**NaYAsBr (R3m): search over biaxial strain in the (0001) plane for a target volume per atom**

I want to find the biaxial strain in the (0001) plane at which the volume per atom of NaYAsBr (R3m) reaches 24.7 Å³, within 0.1 Å³, using LDA calculations in the unnamed plane-wave code. I can only run the calculations at -2, -1, 0, +1 and +2 %.

Starting at 0 %, I get 25.3 Å³. The current value is too high, and stretching a crystal usually gives it more volume. That points me to -1 %, which came out at 25.0 Å³. By a straight line through the last two results, the target lies at about -2.0 %. I ran the nearest setting, -2 %, and got 24.7 Å³. Good enough: the result is within tolerance, and I made three runs in total.